At which thickness of a hydrogen-capped film with (10-10) faces does SiGe3 (P6_3mc) have an ionisation energy of 4.38 eV, to within 0.03 eV? Calculations with PBE in GPAW are used to answer this. We can run the calculations at 3.5, 7, 10.4 and 13.9 Å, and at no other settings.

The search begins at 10.4 Å, which gives 4.45 eV. Next comes 3.5 Å, because the value is too high and one run alone does not tell which way to go. This gives 4.92 eV. Since the value moved the wrong way, 13.9 Å is tried next, with a result of 4.38 eV. With this result inside the tolerance, no further runs are needed.